This section seeks the share of Pt replaced by Ni for which TiPtGe (half-Heusler) attains a Young's modulus of 202 GPa, allowing a deviation of 2 GPa. The Young's modulus is calculated with HISS using the unnamed plane-wave code. Runs were possible at 0, 25, 50, 75 and 100 % only, and the discussion below is confined to these settings.

A first run is made at 50 %, yielding 223 GPa.

Because the value is too high and one run does not show which way to move, a second setting, 0 %, is tried. The result there is 203 GPa. With this result, the target of 202 GPa is met within the tolerance, and the search concludes after two runs.